This part looks for a crystal among 15 crystals of two elements whose band gap is 1.45 eV, with a tolerance of 0.07 eV. Candidates are calculated one after the other with rVV10, using the unnamed plane-wave code.

The mean nearest-neighbour distance of each candidate is already known from earlier calculations and is listed in the table below.

```
candidate  structure  mean nearest-neighbour distance (Å)
ZrTe2           R-3m                               2.9363
PbO           Pmn2_1                               2.2758
TaO2       CdI2 type                               2.0962
MoO2             R3m                               2.0549
GaS              R3m                               2.3714
Se2C       CdI2 type                               2.3037
As2Se3          Pnma                               2.5048
Ge3Sn          P-4m2                               2.5850
TiC             P3m1                               1.9175
SbTe           P-3m1                               3.0797
TiS3          P2_1/m                               2.2742
Si2C3           R-3m                               1.7515
SeC            P2_13                               1.7064
CS2             Pa-3                               1.5638
Se2C            Pbcn                               1.7140
```

Earlier results for crystals of two elements show that those with a larger mean nearest-neighbour distance mostly have a lower value of the band gap. This was used to guide the choice of candidates. TiC is calculated first, with a result of 0.00 eV. The result lies below the target, so SeC is tried next, as its mean nearest-neighbour distance is smaller (1.7064 Å). It gives 1.42 eV. After two runs, SeC is found to meet the target, with 1.42 eV.